We look for the biaxial strain in the (0001) plane at which YScGaN3 (P3m1) has a phonon-limited electron mobility at 300 K normal to the strained plane of 347.3 cm²/(V s). A deviation of up to 2.0 cm²/(V s) is accepted. Each run is a PBEsol calculation with Quantum ESPRESSO. The mobility also draws on other calculations: HSE06 bands from VASP, and GGA electron–phonon couplings from Quantum ESPRESSO. The list of possible settings is fixed: -2.25, -1.5, -0.75 and 0 %. Runs at other settings are not possible.

The first run, at -1.5 %, gives 339.0 cm²/(V s). We are below the target. With one point the direction is unclear, so the next run is at 0 %. It yields 304.5 cm²/(V s). The last step went the wrong way. The next run is on the other side, at -2.25 %. It gives 346.0 cm²/(V s). That is within the tolerance of the target. The search ends here.